We search for the strain along [0001] under uniaxial stress at which the mean nearest-neighbour distance of CoPd (WC type) reaches 2.6293 Å within 0.0020 Å, computing each run with PBE in Quantum ESPRESSO 7.5. Runs are possible only at -1.5, -0.75, 0, +0.75 and +1.5 %, and the search therefore stays within this set.

The first run, at -1.5 %, gives 2.6173 Å. The current value is too low. Since stretching a crystal usually moves its atoms apart, the search moves to -0.75 %, which gives 2.6283 Å. This lies within the tolerance, and the search ends after two runs.